The target is a volume per atom of 9.90 Å³ for Ti3Nb2N5 (Immm), within 0.02 Å³. The setting to vary is the biaxial strain in the (001) plane. Each run uses PET-MAD-S 1.6 in UPET 0.3.1. Runs are possible only at -1, 0, +1 and +2 %.

We begin at +1 % and get 10.13 Å³.

So far the value is too high. Since stretching a crystal usually gives it more volume, we move to -1 %. The result is 9.91 Å³.

This is within the tolerance of the target value. We stop here after two runs.